**Which biaxial strain in the (0001) plane gives CoAg (R-3m) the density we want**

This search looks for the biaxial strain in the (0001) plane that gives CoAg (R-3m) a density of 10.550 g/cm³, within 0.020 g/cm³. All runs use LDA in the unnamed code. The available settings are -0.8, 0, +0.8 and +1.6 %, and no others can be run.

The first result, at +1.6 %, is 10.290 g/cm³. So far the result is too low. The physics helps here: stretching a crystal usually lowers its density. Following that, we go to +0.8 %, which gives 10.390 g/cm³. A linear estimate from the last two runs gives about -0.48 %. The nearest setting we can use is -0.8 %, and it gives 10.597 g/cm³. We now know the target is somewhere between -0.8 % and +0.8 %. A run at 0 % gives 10.492 g/cm³. Between the neighbouring settings -0.8 % and 0 %, the result passes 10.550 g/cm³, but neither run is close enough to count. The best we have is -0.8 %, with 10.597 g/cm³. If the result changed linearly between the two, the target would be reached at about -0.44 %.